The aim is to find the biaxial strain in the (0001) plane at which VMoS4 (P-6m2) has a mean nearest-neighbour distance of 2.392 Å, within 0.001 Å. The mean nearest-neighbour distance is calculated with rev-vdW-DF2 in VASP. Runs are possible only at the following settings: 0, +0.5, +1 and +1.5 %.

Starting point: 0 %, with a result of 2.380 Å. With the result too low, the search turns to the side indicated by physics: stretching a crystal usually moves its atoms apart. Accordingly, +0.5 % is run next and returns 2.384 Å. Fitting a straight line to the last two results puts the target near +1.50 %. The run is made at +1.5 %, the nearest available setting, and gives 2.392 Å. That lies within the tolerance, so no further run is needed. Total: three runs.

For reference, the runs described above are listed below in order of execution.

| strain (%) | mean nearest-neighbour distance (Å) |
|---|---|
| 0 | 2.380 |
| 0.5 | 2.384 |
| 1.5 | 2.392 |